Which share of Cd replaced by Al gives Cd2TeS (P3m1) a lattice parameter c of 7.087 Å within 0.010 Å? Runs with PBEsol in Quantum ESPRESSO 7.5 answer this. Calculations can be run at 0, 5.56, 12.5 and 25 % and at no other settings.

At 0 % the value is 7.158 Å.

With the value from the extreme setting too high, the search moves inward to 5.56 %, which gives 7.117 Å.

The last two runs, joined by a straight line, put the target near 9.6 %. At 12.5 %, the closest setting available: 7.083 Å.

That matches 7.087 Å within tolerance, and the search stops here, after three runs.